Effective electron mass target across crystals of three elements

Goal: among 11 crystals of three elements, find one with an effective electron mass of 1.38 mₑ, within 0.04 mₑ. Effective electron mass is calculated one candidate at a time with PBEsol in the unnamed code. Earlier calculations supply band gap for all candidates, listed below.

```
candidate                  band gap (eV)
LiCr3O8 (Pnnm)                      0.41
Al5CuO8 (Pmna)                      0.30
ScAlO3 (cubic perovskite)           1.45
ZrZnO3 (R-3)                        3.95
MgP2O6 (C2/m)                       4.98
B6P5N (P31m)                        0.75
AgBF4 (Cmcm)                        3.02
ScTaO4 (Pnc2)                       3.61
Ba4Cl5F3 (Pm)                       5.12
SrMgC4 (Cmmm)                       1.72
In5AsP4 (Imm2)                      0.33
```

Earlier results on crystals of three elements show a trend: where band gap is larger, effective electron mass is mostly larger. Candidates are chosen with this in mind.

1. Starting with ZrZnO3, the effective electron mass comes out as 2.00 mₑ.
2. This is too high, so a crystal with a smaller band gap comes next: SrMgC4, whose band gap is 1.72 eV. It gives 0.49 mₑ.
3. Line through the last two results: band gap ≈ 3.03 eV. Nearest candidate left is AgBF4 at 3.02 eV. It gives 0.63 mₑ.
4. Result too low. Next candidate ScTaO4, band gap 3.61 eV, larger than before. Result 1.38 mₑ.

ScTaO4 gives 1.38 mₑ. Target met after four runs.